This section searches 13 films that contain scandium for a crystal with a density of states near the Fermi level of 0.53 states/eV per atom, allowing a deviation of 0.03 states/eV per atom. Calculations with PBE in GPAW are carried out for one candidate after another.

For each candidate, the mean nearest-neighbour distance has already been calculated. These values are given in the table that follows.

| candidate | crystal structure | film | mean nearest-neighbour distance (Å) |
|---|---|---|---|
| ScHfRu2(110) | P4/mmm | 6.8 Å | 2.739 |
| Ba2Sc2Si2GeSn(010) | – | 8 Å, Sn at the surface | 2.773 |
| ScVGe4(110) | F222 | 8.8 Å | 2.575 |
| Sc2AlAs3(001) | Immm | 17.2 Å | 2.647 |
| ScGa(110) | CsCl type | 4.7 Å | 2.920 |
| Sc2BC2(110) | I4/mmm | 9.4 Å | 1.775 |
| ScAg(110) | CsCl type | 14.6 Å | 2.909 |
| ScTaC2(11-20) | R-3m | 9.6 Å | 2.143 |
| ScAg2(001) | – | 14 Å, Ag at the surface | 2.932 |
| ScAl2P3(11-20) | P-6m2 | 7.3 Å | 2.431 |
| ScGe(010) | Cmcm | 15.2 Å | 2.732 |
| Sc2Te2Se(11-20) | P-6m2 | 6.5 Å | 2.713 |
| YScP2(001) | – | 11 Å, Y at the surface | 2.653 |

For films that contain scandium, earlier results show a general trend: where the mean nearest-neighbour distance is larger, the density of states near the Fermi level is mostly higher. This trend guides the choice.

1. For the first candidate, Sc2AlAs3(001), the calculated density of states near the Fermi level is 0.17 states/eV per atom.
2. This is too low, so the next candidate should have a larger mean nearest-neighbour distance: ScAg2(001), with 2.932 Å. It gives 0.72 states/eV per atom.
3. A straight line fitted to the previous two results reaches the target at a mean nearest-neighbour distance of about 2.834 Å. Of those not yet calculated, Ba2Sc2Si2GeSn(010) (2.773 Å) comes nearest and yields 0.78 states/eV per atom.
4. Here the rule of thumb fails: Ba2Sc2Si2GeSn(010) moves the result away from the target. The mean nearest-neighbour distance alone cannot predict the outcome, so the search proceeds. Since the result is above the target, a crystal with a smaller mean nearest-neighbour distance is chosen next. This is YScP2(001), whose mean nearest-neighbour distance is 2.653 Å, and its result is 0.13 states/eV per atom.
5. From the last two results, a linear estimate puts the target at a mean nearest-neighbour distance of about 2.727 Å. The best match among the remaining candidates is ScGe(010), with 2.732 Å. It gives 0.55 states/eV per atom.

The target is reached with ScGe(010), at 0.55 states/eV per atom. In total, five runs were needed.